Which biaxial strain in the (100) plane brings the mean nearest-neighbour distance of HfTi3VN5 (Cm) to 2.0983 Å, within 0.0006 Å? Calculations with MACE-MPA-0 in MACE can answer this. Calculations can only be run at the following settings: -1, 0, +1 and +2 %.

At 0 %, the calculation gives 2.0939 Å. At this point the result is too low. It is known that stretching a crystal usually moves its atoms apart, so the search moves to +2 %. This gives 2.1008 Å.

A straight line through the last two runs reaches the target at about +1.3 %. The nearest available setting is +1 %, which gave 2.0980 Å. This lies within the tolerance, so the search ends here.